Selecting a candidate by maximum gap near the Fermi level from point defects in crystals that contain zinc

This memo reports a search among 11 point defects in crystals that contain zinc for one with a maximum gap near the Fermi level of 0.57 eV, to within 0.10 eV. Candidates are calculated one after another with PBE using the unnamed code.

Below are the candidates with their change in volume per atom, obtained in earlier calculations.

| candidate | crystal structure | defect | change in volume (%) |
|---|---|---|---|
| Sc2ZnGeO6 | R3 | 2.38% F | -0.73 |
| ZnF2 | rutile | Hg-doped, cell of 48 atoms | 2.54 |
| Mg2ZnCd4HgTe8 | Imm2 | 12.5% Sb | -0.29 |
| Zn2CdTe3 | P3m1 | Au-doped, cell of 24 atoms | 0.19 |
| KZnF3 | cubic perovskite | Cd-doped, cell of 40 atoms | 2.83 |
| NbVZnCdO7 | P1 | Bi-doped, cell of 44 atoms | 1.17 |
| MgZnO2 | Cmmm | Ga-doped, +1.6% biaxial strain in the (001) plane, cell of 32 atoms | 0.49 |
| ZnCdAs4 | F222 | P-doped, cell of 24 atoms | -0.90 |
| ZnSiN2 | Pna2_1 | Ga-doped, cell of 32 atoms | 1.79 |
| Zn2SiGeAs4 | I-4 | Al-doped, cell of 32 atoms | 0.52 |
| Mg2ZnO3 | P-3m1 | N-doped, cell of 54 atoms | 0.49 |

For point defects in crystals that contain zinc, earlier results link a larger change in volume per atom to a larger maximum gap near the Fermi level in most cases. The choice of candidates follows that trend.

1. First up is Hg-doped ZnF2, at 2.95 eV.
2. That is too high, so a crystal with a smaller change in volume per atom is next: Au-doped Zn2CdTe3, with a change in volume per atom of 0.19 %. It gives 0.50 eV.

Since this crystal fits, the search stops after two runs.